## Finding a target effective electron mass among crystals that contain arsenic

The question was which of 14 crystals that contain arsenic had an effective electron mass of 0.264 mₑ, within 0.020 mₑ. We calculated the effective electron mass one candidate at a time, with r2SCAN in GPAW.

Earlier calculations gave the band gap of each candidate. The table lists them.

```json
[
  {"candidate": "Al2CuAsSe2", "structure": "I-4m2", "band gap (eV)": 1.14},
  {"candidate": "MgCdSi2As2P2", "structure": "P-4", "band gap (eV)": 1.66},
  {"candidate": "Al7Ga2InSb6As4", "structure": "Pm", "band gap (eV)": 0.77},
  {"candidate": "MgCdSi2As4", "structure": "I-4", "band gap (eV)": 1.58},
  {"candidate": "AlIn2As3", "structure": "Pm", "band gap (eV)": 0.75},
  {"candidate": "ZnGeAs2", "structure": "I-42d", "band gap (eV)": 0.62},
  {"candidate": "Al4Cu2AsPSe4", "structure": "C222", "band gap (eV)": 1.22},
  {"candidate": "In3As2P", "structure": "I-4m2", "band gap (eV)": 0.37},
  {"candidate": "Al3SbAsP", "structure": "P3m1", "band gap (eV)": 0.86},
  {"candidate": "Al4In2SbAs3P2", "structure": "Cm", "band gap (eV)": 1.25},
  {"candidate": "Ga2CdSiAs4", "structure": "I-42m", "band gap (eV)": 0.80},
  {"candidate": "Au3AsSe3", "structure": "R3c", "band gap (eV)": 1.34},
  {"candidate": "ZnBeSn2As4", "structure": "I-4", "band gap (eV)": 0.80},
  {"candidate": "CsAsF6", "structure": "R-3", "band gap (eV)": 6.64}
]
```

We relied on a trend seen in crystals that contain arsenic. Where the band gap was larger, the effective electron mass was mostly larger too. The next candidate was picked on that basis.

A first calculation on MgCdSi2As2P2 gave an effective electron mass of 0.473 mₑ. This was too high. We picked In3As2P, with a smaller band gap of 0.37 eV. The result was 0.027 mₑ. The linear estimate gave a band gap of about 1.06 eV. Al2CuAsSe2, at 1.14 eV, was the nearest candidate left. Its result was 0.205 mₑ. Fitting a straight line to the last two results gave a band gap of about 1.40 eV. The next run was on Au3AsSe3, with 1.34 eV. The value was 0.280 mₑ. The crystal matched the target. We stopped here.